At which biaxial strain in the (0001) plane does CsVBr3 (P6_3/mmc) reach a density of 4.681 g/cm³, within 0.020 g/cm³? This is determined by calculations with PBEsol in GPAW. The data set contains runs at -3, -1.5, 0, +1.5 and +3 % and at no other settings.

A first calculation at -3 % gives 4.801 g/cm³. The current value is too high. Since stretching a crystal usually lowers its density, the next setting is 0 %, which gives 4.563 g/cm³. A linear estimate based on the last two runs gives -1.5 %. The closest available setting is -1.5 %. It yields 4.681 g/cm³. This is within the tolerance, and the search ends.